## Biaxial strain in the (0001) plane as a handle on the maximum zone-centre phonon frequency without LO shift of MgZnO2 (R-3m)

The goal is a maximum zone-centre phonon frequency without LO shift of 693 cm⁻¹, within 2 cm⁻¹, for MgZnO2 (R-3m). The setting to adjust is the biaxial strain in the (0001) plane, and each run uses rigid-ion Morse in LAMMPS 22 Jul 2025. Keep in mind that calculations are possible at 0, +0.8, +1.6 and +2.4 % only.

The first run, at 0 %, gives 706 cm⁻¹.

Since the starting setting was an extreme one and its result came out too high, the search can only move in one direction. Trying +0.8 % gives 698 cm⁻¹.

From a linear estimate based on the last two runs, the target lies near +1.30 %. The closest setting we can use is +1.6 %, giving 690 cm⁻¹.

Since 693 cm⁻¹ lies between the results for the adjacent settings +0.8 % and +1.6 %, and neither is within the tolerance, no available setting fits. The best we can report is +1.6 %, giving 690 cm⁻¹. Linear interpolation between the two suggests about +1.30 %.

To summarise, the next table shows all of these runs in the order they were performed.

| strain (%) | max. phonon at Γ, no LO shift (cm⁻¹) |
|---|---|
| 0 | 706 |
| 0.8 | 698 |
| 1.6 | 690 |